The mean nearest-neighbour distance of crystals that contain aluminium: a targeted search

Which of 9 crystals that contain aluminium has a mean nearest-neighbour distance of 2.789 Å, within 0.030 Å? The candidates are calculated one by one with MACE-MPA-0 in MACE. The following table gives the mean atomic mass of every candidate, which is known in advance.

```
candidate           mean atomic mass (u)
TiAl2Co (P4/mmm)                   40.19
AlGaInN3 (P3m1)                    42.26
Al2CoCu (P4/mmm)                   44.11
Ti4AlN5 (C2/m)                     28.85
AlPd (CsCl type)                   66.70
Sc4AlN5 (R-3m)                     27.68
AlIn2TlSb4 (P-4m2)                118.51
PrYAl4 (F-43m)                     56.29
Al3InO6 (R-3)                      29.18
```

In earlier results for crystals that contain aluminium, the mean atomic mass and the mean nearest-neighbour distance mostly rise together: a higher mean atomic mass goes with a larger mean nearest-neighbour distance. This is used to select candidates.

A first calculation for AlPd yields 2.652 Å. As the value falls short of the target, the next candidate is chosen with a higher mean atomic mass. This is AlIn2TlSb4 (118.51 u), which yields 2.808 Å. The result matches the target of 2.789 Å, so this is the crystal that was looked for.